# Target minimum optical phonon frequency of HfTiCN (P4/mmm) and the corresponding biaxial strain in the (001) plane

The question is at which biaxial strain in the (001) plane the minimum optical phonon frequency of HfTiCN (P4/mmm) comes to 218.6 cm⁻¹, within 0.6 cm⁻¹. It was answered by calculations with PBEsol using Quantum ESPRESSO. Runs are restricted to the settings -2, -1, 0, +1 and +2 %.

A first run was made at 0 % and gave 225.7 cm⁻¹. As the value was too high and the direction of change was not yet known, a second run was made at +1 %. It gave 222.4 cm⁻¹.

A linear estimate from the last two runs places the target near +2.2 %. The run was made at +2 %, the closest setting available, and gave 218.6 cm⁻¹. This result is within the tolerance, so the search was concluded.